Which of the films with (010) faces has the wanted electron affinity

Here the question is which of 9 films with (010) faces gives an electron affinity of 2.29 eV. A deviation of 0.08 eV is allowed. The electron affinity is calculated candidate by candidate, using PBEsol in SIESTA. Before these calculations, the structures were relaxed. The method for that step was r2SCAN.

For each candidate, the band gap has already been calculated. The values are collected below.

| candidate | crystal structure | film | band gap (eV) |
|---|---|---|---|
| TaVO5(010) | P2_1/m | 9.3 Å | 1.06 |
| BaZnF4(010) | Cmc2_1 | 14.6 Å | 4.89 |
| YSc5N6(010) | Cmmm | 6.8 Å | 0.18 |
| HfO2(010) | Pca2_1 | 10.0 Å | 3.60 |
| Lu2Se3(010) | Immm | 8.3 Å | 1.43 |
| AlGa2As2P(010) | Cm | 4.0 Å | 1.86 |
| AlGaIn4N6(010) | Cm | 5.1 Å | 0.26 |
| Nb2O5(010) | Pmmn | 6.4 Å | 1.76 |
| SrSnS2(010) | P2_1/c | 17.5 Å | 1.51 |

The choice is guided by earlier results. In films with (010) faces, the band gap and the electron affinity mostly move in opposite directions. A larger band gap points to a smaller electron affinity.

The search begins with Lu2Se3(010). The electron affinity is 3.86 eV. Too high. The next candidate needs a larger band gap. That is HfO2(010), at 3.60 eV. Its result is 3.39 eV. The value is too high. The next crystal, BaZnF4(010), has a larger band gap: 4.89 eV. It gives 2.26 eV. This is the crystal we were looking for.